# Target volume per atom for TaCuN2 (R-3m): search over strain along [1-100] under uniaxial stress

We search for the strain along [1-100] under uniaxial stress that brings the volume per atom of TaCuN2 (R-3m) to 12.436 Å³, allowing 0.010 Å³, using PBE in VASP 6.6.1. We can run the calculation at -3, -2, -1 and 0 %, but not at any other setting.

The first run, at 0 %, gives 12.616 Å³. So far the result is too high. It is known that stretching a crystal usually gives it more volume. This points to -2 % as the next setting, which yields 12.464 Å³. The value moved toward the target without reaching it. At -3 %, further on, the result is 12.390 Å³. Neither -3 % nor -2 % meets the tolerance, although the target of 12.436 Å³ lies between their results and the two settings are neighbours. The closest result is 12.464 Å³, from -2 %. Drawing a straight line between both results gives about -2.4 % for the target.